This section determines the pressure at which the lattice parameter a of CdCu2SnSe4 (I-42m) reaches 5.732 Å, within 0.005 Å. The answer is obtained from LDA calculations in CP2K 2026.2. The available runs are restricted to the settings 0, 1, 2 and 4 GPa.

The initial run is made at 0 GPa and gives 5.758 Å. It is known that pressure usually shortens the lattice parameters. With the present value too high, the appropriate next setting is 1 GPa, and it gives 5.731 Å. This lies within the tolerance, and the search is complete after two runs.